# Finding the share of Pt replaced by Pd that gives Pt2Mo (Immm) the wanted lattice parameter b

The lattice parameter b of Pt2Mo (Immm) depends on the share of Pt replaced by Pd. Target: 8.260 Å, tolerance 0.005 Å. Each run is a PBEsol calculation in GPAW 26.7.0. Runs are possible at 0, 37.5, 62.5, 87.5 and 100 % only.

The first run is at 100 %. It gives 8.166 Å. Run one was made at an extreme setting and came out too low. That leaves settings on one side only. 62.5 % is next, with a result of 8.204 Å. By a straight line through the last two results, the target lies at about 7 %. Closest setting: 0 %. It gives 8.263 Å. The target was 8.260 Å. This result is within the tolerance, so the search stops.